Aim of this experiment: find, among 13 crystals of space group R3m, one with a minimum optical phonon frequency of 35.01 cm⁻¹ (tolerance 3.00 cm⁻¹). Method: PET-OMat-S in UPET, one candidate after the other.

For each candidate, the bulk modulus is known from previous calculations, as listed here.

```json
[
  {"candidate": "Al3In2P5", "bulk modulus (GPa)": 71.99},
  {"candidate": "ScTaPd2Pb2", "bulk modulus (GPa)": 106.51},
  {"candidate": "Al3Ga4As7", "bulk modulus (GPa)": 62.53},
  {"candidate": "Ga2In2Sb3As", "bulk modulus (GPa)": 42.20},
  {"candidate": "HfTaVC2", "bulk modulus (GPa)": 217.45},
  {"candidate": "In2TeC", "bulk modulus (GPa)": 44.02},
  {"candidate": "LiInTe2", "bulk modulus (GPa)": 20.40},
  {"candidate": "Al3GaSb3As", "bulk modulus (GPa)": 51.25},
  {"candidate": "CdSnTe3", "bulk modulus (GPa)": 42.48},
  {"candidate": "AlCu2Ir", "bulk modulus (GPa)": 176.80},
  {"candidate": "Co2Ni2Pt", "bulk modulus (GPa)": 200.39},
  {"candidate": "ZrTaNbVC4", "bulk modulus (GPa)": 263.93},
  {"candidate": "WSi4C5", "bulk modulus (GPa)": 212.51}
]
```

The choice is guided by earlier results for crystals of space group R3m. In those, crystals with a higher bulk modulus mostly show a higher minimum optical phonon frequency.

We start with HfTaVC2 and obtain a minimum optical phonon frequency of 104.73 cm⁻¹. The value exceeds the target. A candidate with a lower bulk modulus is Ga2In2Sb3As (42.20 GPa), and its result is 28.12 cm⁻¹. A straight line through the two latest points gives a bulk modulus of about 57.96 GPa. The nearest candidate left is Al3Ga4As7 (62.53 GPa), which gives 34.01 cm⁻¹. That meets the target of 35.01 cm⁻¹, so the search stops with this crystal.